Question: at which biaxial strain in the (001) plane does the in-plane stress of Y2Sc3N5 (C2/m) reach -6.216 GPa, within 0.600 GPa? Calculations with PET-MAD-S 1.6 in UPET are used to find out. We can set up runs at -1.5, -0.75, +0.75 and +1.5 % and at no other setting.

At +0.75 % the result is 2.857 GPa.

So far the value is too high. Known from physics: more stretching needs more tensile stress. Next run uses -1.5 % and gives -6.333 GPa.

Target reached, and the search ends after two runs.

Interpolation between the runs puts exactly -6.216 GPa at about -1.471 %.